Which of 13 sheets that contain bromine has an electron affinity of 4.57 eV, within 0.10 eV? The electron affinity is calculated for one candidate at a time with HSE06@PBE in GPAW 26.7.0. Structural relaxation had been carried out earlier with PBE+D3(BJ).

Earlier calculations give the band gap of every candidate, as set out in the following table.

```
candidate	form	band gap (eV)
GaAgBr4	2 layers	2.414
InBrO	2 layers	3.272
ZrBrN	2 layers	3.125
NbIBrO	single layer	1.640
SbBr3	single layer	3.206
Mg2Br3Cl	single layer	6.116
NbInP2Br2	single layer	0.843
ZnSnBr6	2 layers	2.999
HfBrN	3 layers	3.331
ZnCdBr4	2 layers	4.207
MgBr2	4 layers	5.732
Bi2BrClO2	single layer	3.542
NbSeSBr2	single layer	2.328
```

The choice is guided by earlier results for sheets that contain bromine, in which a larger band gap is mostly accompanied by a smaller electron affinity.

The first calculation, for MgBr2, yields 2.35 eV.

With the result below the target, GaAgBr4 follows, having a band gap of 2.414 eV, which is smaller. Its result is 4.58 eV.

This crystal meets the target within the tolerance and is the one sought, found after two runs.